Target estimated Vickers hardness among crystals that contain silicon

The question here is which of the 9 crystals that contain silicon comes to an estimated Vickers hardness of 5.5 GPa, to within 0.3 GPa. Calculations are done one candidate at a time, with PBEsol in the unnamed plane-wave code.

Values of formation energy from earlier calculations are listed for every candidate below.

| candidate | structure | formation energy (eV/atom) |
|---|---|---|
| SiSn | Pmm2 | 0.1502 |
| Si5Sn2C | Cmm2 | 0.3386 |
| Si7Ge5 | P3m1 | 0.0170 |
| SiGe4SnN8 | R3m | -0.1401 |
| Si3Ge2SnN8 | Pm | -0.5370 |
| Si2GeSn | Fmm2 | 0.1746 |
| SiGe2Sn | Pmm2 | 0.0791 |
| Si3Sn | Fmm2 | 0.1916 |
| SiSn | zinc blende | 0.1411 |

Earlier results for crystals that contain silicon show that those with a higher formation energy mostly have a lower estimated Vickers hardness, and this guided the choice of candidates.

First candidate: Si2GeSn, 4.8 GPa.

As the result falls short of the target, the next candidate has a lower formation energy. SiSn (Pmm2) (0.1502 eV/atom) yields 4.5 GPa.

Against expectation, SiSn (Pmm2) took the result away from the target. Clearly more than formation energy is involved. The search proceeds with the remaining candidates. With the result too low, the next choice is SiGe2Sn, which has a lower formation energy (0.0791 eV/atom). The calculation gives 6.1 GPa.

On a linear estimate the target corresponds to a formation energy of about 0.1058 eV/atom. Among those left, SiSn (zinc blende) lies closest with 0.1411 eV/atom. Its result is 5.8 GPa.

The search ends with this crystal, whose result is within the tolerance.